## Finding the strain along [1-100] under uniaxial stress that gives Al2InAs2P (P3m1) a chosen minimum direct gap

At what strain along [1-100] under uniaxial stress does Al2InAs2P (P3m1) reach a minimum direct gap of 0.869 eV, to within 0.006 eV? Calculations with PBEsol in VASP answer this. The set of possible runs is fixed: -2.25, -1.5, -0.75 and 0 %.

Starting at 0 %, the result is 0.908 eV. The first run used the setting at one end of the range, and its value came out too high. That leaves only the settings on one side, so -0.75 % is tried next. It gives 0.873 eV. This meets the target of 0.869 eV within the tolerance, so no further runs are needed.